# The strain along [0001] under uniaxial stress at which Ni3P3TeCl3 (R3) attains a chosen transverse strain

Using CP2K 2026.2 with LDA, we looked for the strain along [0001] under uniaxial stress at which Ni3P3TeCl3 (R3) attains a transverse strain of 0.35 %, accepting results within 0.03 %. Runs are available at -1.6, -0.8, +0.8 and +1.6 % and at no other settings.

The first run, at -0.8 %, gives 0.17 %. The value so far is too low. Since a crystal that is stretched in one direction usually shrinks across it, the next run moved to -1.6 %, which gave 0.35 %. The result falls within the tolerance, so this setting is the one we keep.